Using VASP with PBE, we determined which pressure brings the volume per atom of MgGeO3 (C2/c) to 11.008 Å³, allowing a deviation of 0.030 Å³. Runs are available at 0, 1.5, 3, 4.5 and 6 GPa and at no other settings.

At 0 GPa, the calculated value is 11.285 Å³. Given that pressure lowers the volume per atom, and that the value found so far is too high, the search continues at 1.5 GPa. The result there is 11.131 Å³. A straight line through the last two runs reaches the target at about 2.7 GPa. The nearest available setting is 3 GPa, which gives 10.994 Å³. This lies within the tolerance, and the search ends here.

The table below lists all the calculations described above in the order in which they were carried out.

```
pressure (GPa)  volume per atom (Å³)
0                             11.285
1.5                           11.131
3                             10.994
```